The aim of this search is to find the strain along [100] under uniaxial stress at which the volume per atom of TaNbP4 (Cm) reaches 15.711 Å³, within 0.020 Å³. Each run is a PBEsol calculation in GPAW 26.7.0. Runs are available only at the following settings: 0, +1.2, +2.4 and +3.6 %.

Starting at 0 %, the calculation returns 15.613 Å³.

A result that is too low can be corrected with a known relation, namely that stretching a crystal usually gives it more volume. Following it, the search continues at +2.4 %, which gives 15.818 Å³.

The last two results define a straight line that reaches the target at about +1.1 %. Since the closest setting available is +1.2 %, the next run uses it and gives 15.713 Å³.

This meets the target: at +1.2 %, the result is 15.713 Å³. In total, three runs were needed.